**Pressure as a control parameter for the mean nearest-neighbour distance of CdSe (zinc blende)**

Aim of this experiment: find the pressure that brings the mean nearest-neighbour distance of CdSe (zinc blende) to 2.55 Å (tolerance 0.01 Å). Method: PET-OMAD-S, as implemented in UPET. In this protocol, the allowed settings are fixed to 0, 2, 4, 6 and 8 GPa. Intermediate settings cannot be run.

At 0 GPa, the first calculation gives 2.63 Å. Known from physics: pressure usually brings the atoms closer together. With the current value too high, the search moves to 2 GPa and obtains 2.60 Å. A straight line through the last two runs reaches the target at about 5.3 GPa. The nearest available setting is 6 GPa, which gives 2.55 Å. The target is reached within the tolerance after three runs, and the search is complete.